Search among crystals that contain tin for a crystal with a prescribed band gap

We sought which of 10 crystals that contain tin has a band gap of 2.95 eV, within 0.10 eV, calculating the band gap one candidate at a time with PW91 in SIESTA. Prior to these calculations, all structures were relaxed with PBEsol.

Each candidate's mean atomic mass, known in advance, is listed below.

```
candidate            mean atomic mass (u)
SnSiO4 (C222_1)                     35.13
Cu2AgSn (Pmmn)                      88.42
Ni6Cu2AuSn3 (P-3m1)                 86.03
ZrSnO4 (I4_1/a)                     45.66
PtSn3SeS7 (R3m)                     71.22
TiSiSn2O8 (P3m1)                    36.78
TiSnPb2O6 (P4/mmm)                  67.70
GeSn3O8 (Immm)                      46.40
SiGe2Sn (R3m)                       73.01
HfSiSn2O8 (P3m1)                    47.67
```

For crystals that contain tin, earlier results indicate that the band gap is mostly smaller where the mean atomic mass is higher. We use this to guide the choice.

Calculated first, GeSn3O8 has a band gap of 0.69 eV. Being too low, this led us to a candidate with a lower mean atomic mass, namely TiSiSn2O8 (36.78 u), for which the calculation gives 2.89 eV. With this result, the search has found the crystal it was looking for, after two runs.